At what biaxial strain in the (001) plane does AlGa2P3 (I-4m2) attain a density of 3.537 g/cm³, to within 0.005 g/cm³? Calculations with PBE in VASP 6.6.1 are used to answer this. Calculations are available only at the following settings: -2.4, -1.6, -0.8 and 0 %.

The first run, at 0 %, gives 3.442 g/cm³.

The result up to this point is too low. Given that stretching a crystal usually lowers its density, the setting -0.8 % is examined next. It gives 3.473 g/cm³.

The last two results, joined by a straight line, point to about -2.45 %. Calculation at the nearest available setting, -2.4 %, returns 3.538 g/cm³.

The target of 3.537 g/cm³ is thereby met within the tolerance, and the search stops here.